Finding the biaxial strain in the (10-10) plane that gives TiWC (P3m1) a chosen volume per atom

The question here is which biaxial strain in the (10-10) plane sets the volume per atom of TiWC (P3m1) to 12.36 Å³, within 0.03 Å³, and we answer it with r2SCAN calculations in VASP 6.6.1. Only the settings -2, -1, 0, +1 and +2 % are open to calculation.

The search begins at 0 %, where the result is 12.53 Å³. The value so far is too high. Since stretching a crystal usually gives it more volume, the next run moves to -2 %, which gives 12.22 Å³.

A straight line through the last two runs reaches the target at about -1.1 %. The nearest available setting is -1 %, and it gives 12.37 Å³. The result meets the target within the tolerance, and the search stops after three runs.